### Finding the biaxial strain in the (001) plane at which GaAlAs2 (P-4m2) reaches a wanted mean nearest-neighbour distance

Using GPAW with SCAN, we search for the biaxial strain in the (001) plane at which the mean nearest-neighbour distance of GaAlAs2 (P-4m2) equals 2.440 Å, allowing 0.002 Å. Runs can be performed at -2, -1, 0, +1 and +2 %, but not at any intermediate setting.

The first calculation, at +1 %, yields 2.464 Å.

Because stretching a crystal usually moves its atoms apart, a value that is too high points toward −1 %. That run gives 2.447 Å.

Drawing a straight line through the latest two points puts the target near −1.8 %. At −2 %, the closest setting, the result is 2.439 Å.

That result meets the target of 2.440 Å within the tolerance, and we stop after three runs.

The runs are gathered in the table that follows, in the order they were performed.

```
strain (%)	mean nearest-neighbour distance (Å)
1	2.464
-1	2.447
-2	2.439
```